The search covers 9 single layers, with the aim of finding an electron affinity of 5.053 eV (tolerance 0.080 eV). Candidates were calculated one after another with PBE in VASP. Earlier calculations give the following values of the band gap for the candidates.

| candidate | band gap (eV) |
|---|---|
| Zn2Br3Cl | 3.509 |
| Y2Te3 | 1.221 |
| HfSn2SeS5 | 0.585 |
| Y2Te2S | 0.718 |
| MgSnI6 | 1.050 |
| CdH2O2 | 2.272 |
| SnTe | 0.750 |
| AlHS2 | 2.020 |
| MnPtS4 | 0.686 |

Earlier results for single layers show that those with a larger band gap mostly have a smaller electron affinity. This trend guided the choice of candidates.

For MgSnI6, the first candidate, the calculated electron affinity is 5.361 eV. Since the value exceeds the target, AlHS2 was taken next because of its larger band gap of 2.020 eV. The result is 3.418 eV. Linear estimate: a band gap of about 1.204 eV. Nearest remaining candidate: Y2Te3, with 1.221 eV. Result: 4.590 eV. The search ended without a match. From the results obtained and the selection rule, the target crystal is expected to have a band gap between 1.050 eV and 1.221 eV, but none of the untried candidates falls in this interval. The closest value was obtained for MgSnI6, at 5.361 eV.